The task is to find, among 10 crystals of space group P4/nmm, a crystal with a formation energy of -0.64 eV/atom give or take 0.03 eV/atom. We work through the candidates one by one, using PET-OMat-S in UPET 0.3.1.

Earlier calculations provide the volume per atom of every candidate, as listed here.

| candidate | volume per atom (Å³) |
|---|---|
| NaCuS | 16.898 |
| NiCu | 11.217 |
| CoPdGe | 13.857 |
| NaSnSb | 34.330 |
| LaHS | 17.988 |
| YTiSi | 20.568 |
| FeCo | 11.347 |
| KMgSb | 32.623 |
| RuWN | 11.647 |
| CuW | 14.326 |

Earlier results for crystals of space group P4/nmm show that those with a larger volume per atom mostly have a lower formation energy. We use this to guide the choice among the candidates. We begin with LaHS, which gives -1.59 eV/atom. That is too low, so next we take a crystal with a smaller volume per atom: NiCu, whose volume per atom is 11.217 Å³. It gives 0.01 eV/atom. Joining the last two results with a straight line points to a volume per atom of about 13.968 Å³. Among the remaining crystals, CoPdGe is closest with 13.857 Å³. It yields -0.32 eV/atom. Drawing a straight line through the last two results, we expect the target near a volume per atom of 16.417 Å³. The closest remaining candidate is NaCuS, at 16.898 Å³, which gives -0.63 eV/atom. With that, this crystal meets the target of -0.64 eV/atom, and no further candidates need checking.